# In2SeS (P-6m2): finding the biaxial strain in the (0001) plane that gives the wanted band gap

At what biaxial strain in the (0001) plane does In2SeS (P-6m2) get a band gap of 0.649 eV, within 0.020 eV? Calculations with PBE+D3 in CP2K 2026.2 answer that. As for the grid, it covers -1.6, -0.8, 0 and +0.8 % and nothing in between, since no other settings could be run.

I began at 0 % and got 0.367 eV. The result falls short, but one point can't tell which way to move. At -0.8 %, the second run gives 0.513 eV. Based on a straight line through the previous two runs, about -1.55 % should do it. Running at -1.6 %, the nearest option, gives 0.653 eV. With that, the target is met within tolerance and no further runs are needed.